To settle which biaxial strain in the (001) plane yields a strain normal to the plane of 1.137 % for BaSr2Ti3O9 (P4/mmm), within 0.100 %, a series of r2SCAN calculations was run in VASP 6.6.1. Because runs can only be performed at -1.6, -0.8, +0.8 and +1.6 %, the question comes down to choosing among these settings.

The search begins at +1.6 %, where the result is −0.979 %.

It is known that a crystal that is stretched in a plane usually gets thinner across it. Since the value found so far is too low, the search shifts accordingly to +0.8 %, where the result is −0.501 %.

Fitting a straight line to the last two points puts the target near −1.94 %. At −1.6 %, the nearest setting available, the result is 1.090 %.

This is within the tolerance of the target value, so no further runs are needed.